In this exercise we ask at which pressure the density of Co4Si3Ge (R3) reaches 7.358 g/cm³, within 0.008 g/cm³. We answer the question with PBE calculations in CP2K. For this task, the runs have been set up at 0, 1.5, 3 and 4.5 GPa and at no other settings.

A first run at 0 GPa gives a value of 7.204 g/cm³.

Our current result is too low, and we know that pressure raises the density. This tells us which side of the range to search, and the next run, with 1.5 GPa, gives 7.258 g/cm³.

The linear estimate based on the last two runs is about 4.3 GPa. Since 4.5 GPa is the nearest setting we have, we run there and find 7.360 g/cm³.

At 4.5 GPa the result of 7.360 g/cm³ lies within the tolerance, and after three runs the search is complete.